On the strain along [001] under uniaxial stress at which Ba2ZrNbO6 (P4/mmm) attains a prescribed density

To find the strain along [001] under uniaxial stress that brings the density of Ba2ZrNbO6 (P4/mmm) to 6.388 g/cm³ within 0.007 g/cm³, a series of PBE calculations was run in VASP. Calculations are, however, available only at -4.5, -3, -1.5 and 0 %, so the answer must be drawn from these settings alone.

A first calculation at 0 % produces 6.290 g/cm³. It is known that stretching a crystal usually lowers its density. As the result obtained so far is too low, the search moves accordingly to -3 %, where the value is 6.388 g/cm³. The result lies within the tolerance, so no further runs are needed.